Finding the pressure that gives Ti2SnPb3O9 (Cmmm) the wanted density

The question here is which pressure gives Ti2SnPb3O9 (Cmmm) a density of 8.84 g/cm³, within 0.01 g/cm³, and we settled it with PBEsol calculations in VASP. Calculations are available only at 0, 1.5, 3 and 4.5 GPa, so the answer is limited to these settings.

A first calculation at 0 GPa yields 8.63 g/cm³. So far the result is too low. Because pressure raises the density, the search continued with 1.5 GPa and obtained 8.70 g/cm³.

By a linear estimate from the last two results the target lies near 4.5 GPa, so the next run was at 4.5 GPa, the closest available, giving 8.84 g/cm³. That is close enough to the target, 8.84 g/cm³, and the search stops here after three runs.